Finding the thickness of a film with (11-20) faces that gives ZrMoN2 (P-6m2) a chosen work function

For ZrMoN2 (P-6m2), the question is which thickness of a film with (11-20) faces brings the work function to 3.206 eV within 0.009 eV. Calculations with PBEsol in SIESTA 5.4.2 were used to find out. For this part of the report, the only settings that could be modelled were 4.4, 5.9, 7.3 and 8.8 Å.

Starting at 5.9 Å gives a value of 3.304 eV. The result is too high, and a second point is needed to know which way to go. At 8.8 Å the value is 3.391 eV. Since the last step went the wrong way, a run was made on the other side at 4.4 Å, giving 3.208 eV. Since this is within the tolerance, the search stopped at this point, having taken three runs.